The aim is to find the strain along [1-100] under uniaxial stress at which Cu3Ag3Sn2 (P-6m2) has a uniaxial stress of -1.29 GPa, within 0.10 GPa. Method: MACE-MPA-0 in MACE 0.3.16. The available settings are -2.4, -1.2, +1.2 and +2.4 %, and no others can be run.

The search starts at +2.4 %, with a result of 1.06 GPa. So far the result is too high. Because more stretching needs more tensile stress, the search moves to +1.2 %, which gives 0.55 GPa. A straight line through the last two runs reaches the target at about -3.1 %. The nearest available setting is -2.4 %, which gives -1.32 GPa. This is within the tolerance of the target, so the search ends.